Which of 10 crystals of space group I-42m has a band gap of 5.681 eV, to within 0.100 eV? Each candidate is calculated in turn with PBEsol+D3(BJ) in GPAW. Structural relaxation was carried out separately, with r2SCAN, before these values were calculated.

The candidates are listed below with their mean atomic mass, which is already known.

| candidate | mean atomic mass (u) |
|---|---|
| MgBe3O4 | 14 |
| Na2SrPbS4 | 59 |
| CdCu2GeSe4 | 79 |
| CdCu2SiTe4 | 97 |
| LaAl2BiO6 | 50 |
| Na2SrSnS4 | 48 |
| CdCu2SnTe4 | 109 |
| ZnCu2GeSe4 | 73 |
| ZnCu2GeTe4 | 97 |
| Na2SrSiS4 | 36 |

Among crystals of space group I-42m, a higher mean atomic mass has mostly gone with a smaller band gap in earlier results. The search uses this to pick the next candidate. The first calculation, for ZnCu2GeSe4, gives a band gap of 0.000 eV. As the result is too low, the search moves to a lower mean atomic mass, choosing MgBe3O4 (14 u). This gives 5.699 eV. The search ends with MgBe3O4, whose value of 5.699 eV meets the target of 5.681 eV. In total, two runs were made.